### Bismuth-doped crystals that contain sulfur: selection by change in volume per atom

Which of 15 bismuth-doped crystals that contain sulfur has a change in volume per atom of 0.955 %, within 0.200 %? Candidates are run in turn with r2SCAN+D3(BJ) in VASP.

Table of distances to the site's neighbours for all candidates, taken from earlier calculations:

| candidate | crystal structure | defect | mean distance to neighbours (Å) |
|---|---|---|---|
| HfTiSe2S2 | P3m1 | Bi-doped, cell of 24 atoms | 3.08 |
| Sn4Se5S3 | Cm | Bi-doped, cell of 24 atoms | 2.77 |
| Hf2Se3S | P-3m1 | Bi-doped, cell of 36 atoms | 3.01 |
| MoSeS | P6_3mc | Bi-doped, cell of 24 atoms | 2.68 |
| ZrSnSe2S2 | P2/m | Bi-doped, cell of 24 atoms | 3.07 |
| TaMoSe2S2 | P-6m2 | Bi-doped, cell of 24 atoms | 2.68 |
| Sn3Se4S2 | P3m1 | Bi-doped, cell of 36 atoms | 2.77 |
| GeSnSe3S | P3m1 | Bi-doped, cell of 24 atoms | 2.85 |
| WMo3S8 | Imm2 | Bi-doped, cell of 24 atoms | 2.61 |
| TiSnTe2S2 | P3m1 | Bi-doped, cell of 24 atoms | 2.73 |
| TaWSe2S2 | P-6m2 | Bi-doped, cell of 24 atoms | 2.92 |
| W2Se3S | P3m1 | Bi-doped, cell of 24 atoms | 2.69 |
| Zr2TeSe2S | P3m1 | Bi-doped, cell of 36 atoms | 2.98 |
| Sn4SeS7 | Pm | Bi-doped, cell of 24 atoms | 2.72 |
| W4SeS7 | P3m1 | Bi-doped, cell of 36 atoms | 2.89 |

For bismuth-doped crystals that contain sulfur, earlier results link a larger distance to the site's neighbours to a mostly smaller change in volume per atom. The next candidate is chosen on that basis. Starting with Bi-doped HfTiSe2S2, the calculated change in volume per atom is 0.355 %. The result is too low. Bi-doped Hf2Se3S, with a smaller distance to the site's neighbours (3.01 Å), follows and gives 1.672 %. The last two results, joined by a straight line, point to a distance to the site's neighbours of roughly 3.05 Å. Next: Bi-doped ZrSnSe2S2 (3.07 Å), result 0.862 %. The value agrees with 0.955 % within tolerance, which identifies this crystal as the one being searched for.